The aim is to find the pressure at which Al2Cu (I4/mcm) has a volume per atom of 13.951 Å³, within 0.050 Å³. The runs were made with MACE-MPA-0 in MACE. Only the settings 0, 2.5, 5 and 7.5 GPa are available for runs.

The first run, at 0 GPa, gives 14.920 Å³. It is known that pressure lowers the volume per atom. As the value obtained so far is too high, the search moves to 2.5 GPa, and the result there is 14.571 Å³. The last two results, joined by a straight line, reach the target at about 6.9 GPa. A run at 7.5 GPa, the nearest setting, gives 13.970 Å³. This is close enough to the target to fall within the tolerance, and the search finishes with three runs.